This section seeks the biaxial strain in the (010) plane that brings the band gap of Si (C2/m) to 1.145 eV within 0.020 eV, using a series of G0W0@PBE calculations in VASP. The structures used here are those obtained from a previous relaxation with HSE06. The set of settings at which calculations were possible is limited to 0, +1.2, +2.4 and +3.6 %.

The search begins at 0 %, where the value obtained is 0.754 eV. A value that is too low at an extreme setting leaves only one direction open. Accordingly, +1.2 % was examined next, and it gave 0.928 eV. A straight line through the last two results reaches the target at about +2.7 %. The nearest available setting is +2.4 %, which gives 1.083 eV. The value approached the target without reaching it, so the setting is taken further, to +3.6 %, where the result is 1.158 eV. With this result inside the tolerance, the search is complete after four runs. An interpolation between the runs places the exact value of 1.145 eV at approximately +3.39 %.